## Finding the biaxial strain in the (010) plane at which HfTi2N3 (C2/m) attains a chosen in-plane stress

Using PET-OMat-S in UPET, I searched for the biaxial strain in the (010) plane at which the calculated in-plane stress of HfTi2N3 (C2/m) equals -5.857 GPa to within 0.500 GPa. Calculations can be carried out only at the following settings: -1, -0.5, +0.5 and +1 %.

I started the search at +1 %, which gave 5.026 GPa. The value obtained so far was too high. Since more stretching needs more tensile stress, I chose -0.5 % as the next setting, which gave -2.775 GPa. From a linear estimate through the last two points, the target should lie at roughly -1.09 %. I chose -1 % as the nearest available setting, which gave -5.712 GPa. With this value inside the tolerance, I stopped the search after three runs in total.